**MgI2 (R-3m): solving for the biaxial strain in the (0001) plane that yields a given volume per atom**

At what biaxial strain in the (0001) plane does MgI2 (R-3m) reach a volume per atom of 33.59 Å³, to within 0.06 Å³? To find out, we run PBE+D3(BJ) calculations in VASP at several settings. You can choose from -2.4, -1.6, -0.8 and 0 %. Other settings cannot be run.

We start at -0.8 % and get 33.19 Å³. Running 0 % next gives 33.58 Å³. This setting was chosen because the value was too low and stretching a crystal usually gives it more volume. This meets the target within the tolerance. The search took two runs in total.